I want the share of Ga replaced by In that brings the density of AlGa3O6 (R3) to 6.353 g/cm³, within 0.040 g/cm³, and I find it through SevenNet-l3i5 calculations in SevenNet. The workflow only runs at a fixed set of settings, so I can choose among 0, 33.3, 66.7 and 100 % and no other values.

I start at 33.3 %, which gives 5.981 g/cm³. The value is below the target. With a single run I cannot tell which direction raises it, so I try 100 % next and get 6.494 g/cm³. Drawing a straight line through the last two points, I expect the target at about 82 %. The run at 66.7 %, the nearest setting, gives 6.358 g/cm³. The value is within the tolerance, which completes the search in three runs.